For HfSi2SnO8 (I-4m2), we search for the strain along [001] under uniaxial stress that yields a band gap of 2.909 eV, allowing a deviation of 0.006 eV. Each trial is a calculation with PBEsol in VASP. The calculations, however, can only be carried out at -1.5, -1, -0.5 and 0 %, and at no other settings.

A first calculation at -1.5 % returns 2.953 eV. An extreme setting was used for the first run, and the value it produced is too high. This leaves settings on one side only, and the natural next step is -0.5 %. That run gives 2.897 eV. Because the target falls between the values found at -1.5 % and -0.5 %, we next try -1 %, which gives 2.926 eV. No available setting reaches the target. The two neighbouring settings -1 % and -0.5 % bracket 2.909 eV, yet both results miss it by more than the tolerance. Of these, -0.5 % comes closest with 2.897 eV, and a linear interpolation places the target at about -0.71 %.

To close this part, the table below summarizes every run in the sequence in which it was carried out.

| strain (%) | band gap (eV) |
|---|---|
| -1.5 | 2.953 |
| -0.5 | 2.897 |
| -1 | 2.926 |